## Choosing the share of Se replaced by S for a desired mean nearest-neighbour distance in Zn3CdTeSe3 (Pmm2)

The aim of this search is to find the share of Se replaced by S at which the mean nearest-neighbour distance of Zn3CdTeSe3 (Pmm2) reaches 2.4699 Å, within 0.0040 Å. The question is answered with PET-OMat-S calculations in UPET. For this question, the available settings are 0, 33.3, 66.7, 83.3 and 100 %. Runs at any setting in between cannot be made.

At 100 %, the first run gives a value of 2.4490 Å. With the first run at an extreme setting and its value too low, all remaining choices lay on one side. Of these, 66.7 % was taken next. Its result was 2.4702 Å. This result lies close enough to the target, so no further runs are needed. Between the runs, an interpolation places the exact value of 2.4699 Å at about 67.2 %.